At which share of Ir replaced by Co does the density of IrMo (Pmma) come to 11.55 g/cm³, within 0.30 g/cm³? Calculations with SevenNet-0, performed in SevenNet, are used to answer this. Calculations are available only at the following settings: 0, 37.5, 62.5, 75 and 100 %.

At 37.5 %, the initial run gives 13.80 g/cm³. This is above the target. As a single run does not show in which direction to move, a second run is made at 75 %. It gives 11.59 g/cm³. The result agrees with the target of 11.55 g/cm³ within the tolerance, so no further runs are needed.